The question is which of 13 crystals that contain silicon reaches an effective electron mass of 0.157 mₑ to within 0.010 mₑ. Candidates are calculated one after another with LAK in VASP 6.6.1. Structural relaxation preceded these calculations and was done with PBEsol. The band gap of each candidate is known from earlier calculations and is listed below.

```
candidate,structure,band gap (eV)
HfSi2SnO8,I-4,4.1
Si3GePb2C6,P31m,1.8
SiGeSn2O8,Cmmm,2.5
HfSi2GeO8,I-4m2,2.5
SiGePb2O8,P-4m2,1.2
LuYSi2O7,C2,5.5
Si5Sn,I-4m2,0.8
Si7Ge,R3m,1.1
SiGe3,P-4m2,0.9
Hf2SiSnO8,I-4m2,4.4
HfSi3Ge2N8,Pm,3.6
SiGe2SnO8,P1,3.9
SiSnPb2O8,P2,0.6
```

Earlier results for crystals that contain silicon show that those with a larger band gap mostly have a larger effective electron mass. This guides the choice of candidates.

1. The search starts with Si7Ge, which gives 0.283 mₑ.
2. This is too high, so a crystal with a smaller band gap is taken next: Si5Sn, with 0.8 eV. It gives 0.298 mₑ.
3. For Si5Sn the value moved in the wrong direction. The band gap is thus not the only factor, and further candidates are calculated. Since the value lies above the target, SiSnPb2O8 is chosen for its smaller band gap of 0.6 eV. Its result is 0.159 mₑ.

This crystal is therefore the one sought, and no further candidates are examined.